## Searching crystals of four elements for a target minimum direct gap

Goal: a minimum direct gap of 1.158 eV ± 0.030 eV among 10 crystals of four elements. Candidates are calculated one by one (LDA, GPAW). Structures: relaxed with rev-vdW-DF2 before these calculations. Known mean atomic mass of each candidate:

```
candidate   structure  mean atomic mass (u)
SnPbTeS          Amm2                 121.4
MgCdSn2O4          Pm                  54.8
Mo2Te2SeS        P3m1                  93.0
ZrHfSeS3         P3m1                  74.1
ZrPtSe2S2          Pm                  84.7
TaSn2BiO6        Pmm2                  72.3
AgBiHN            R3m                  83.0
Zr2Sn2Se7S       P3m1                  83.7
HgPI2N           Amm2                  99.9
W2Mo2Te7Se       P3m1                 127.6
```

Earlier results for crystals of four elements show that those with a higher mean atomic mass mostly have a smaller minimum direct gap. This guides the choice. For SnPbTeS, tried first, the minimum direct gap comes out at 0.505 eV. Below the target, so a lower mean atomic mass is needed: Zr2Sn2Se7S, at 83.7 u, gives 0.721 eV. The result is too low. MgCdSn2O4, with the lower mean atomic mass of 54.8 u, follows and gives 1.179 eV. This is the crystal sought. The search took three runs.